### Ag2GeS3 (Cmc2_1): finding the share of Ag replaced by Na that gives the wanted band gap

The task is to find the share of Ag replaced by Na that brings the band gap of Ag2GeS3 (Cmc2_1) to 0.915 eV, within 0.100 eV. Calculations with r2SCAN in VASP 6.6.1 answer it. We restrict the search to 0, 25, 50, 75 and 100 %, since the setup allows runs at these settings only.

We start at 75 % and get 1.943 eV. Since the value is too high and one point gives no direction, we make a second run at 100 %. It yields 2.939 eV. The last two runs define a straight line that meets the target at roughly 49 %. We take 50 %, the nearest available setting, and obtain 1.863 eV. Drawing a straight line through the last two results, we expect the target at about 6 %. The closest setting we can use is 0 %, which gives 0.917 eV. The result matches 0.915 eV within the tolerance, and the search stops after four runs.